The question is which of 13 crystals that contain oxygen has a band gap of 4.92 eV, within 0.20 eV. I calculate the band gap for one candidate at a time with r2SCAN in VASP. The geometries had been relaxed with PBE before I ran these calculations.

The candidates and their known mean atomic masses:

| candidate | mean atomic mass (u) |
|---|---|
| NbO2 (P4_2/mnm) | 41.63 |
| AlNO4 (P6_3mc) | 17.50 |
| MgGaInO4 (Imma) | 38.98 |
| Sr2TaS2O2 (Imm2) | 64.62 |
| BaSrZrSnO6 (Pmm2) | 53.09 |
| KLaZr2O6 (P4/mmm) | 45.64 |
| Ba2HfO4 (I4/mmm) | 73.88 |
| Na3VH6O7 (R3) | 14.00 |
| Na2SnPbO4 (P-6m2) | 54.49 |
| ZrSiSn2O8 (C2/m) | 40.39 |
| HfVO4 (Pc) | 48.90 |
| NbIr2MoO8 (Pm) | 58.44 |
| SnSiO4 (I-4) | 35.13 |

For crystals that contain oxygen, earlier results show the mean atomic mass and the band gap mostly moving in opposite directions: a higher mean atomic mass, a smaller band gap. I choose the candidates with this in mind.

For the first candidate, NbO2, the result is 0.00 eV. Too low. The next candidate has a lower mean atomic mass: AlNO4 (17.50 u). The result is 4.91 eV. The result is close enough to 4.92 eV, so this crystal is my answer.